**Finding the pressure that gives NaSn2As2 (R-3m) its desired lattice parameter c**

Calculations with PET-OMAD-S, performed in UPET, are used to locate the pressure at which NaSn2As2 (R-3m) has a lattice parameter c of 27.126 Å, within 0.060 Å. Within this study, a crystal can be computed at 0, 1, 2 and 3 GPa only.

At 3 GPa, the starting point, the calculation returns 26.404 Å. It is well established that pressure usually shortens the lattice parameters. As the current result was too low, the setting 1 GPa was the sensible next choice, and it returned 27.166 Å. The result falls within the tolerance, which concludes the search. Interpolation suggests that the precise value of 27.126 Å lies at around 1.10 GPa.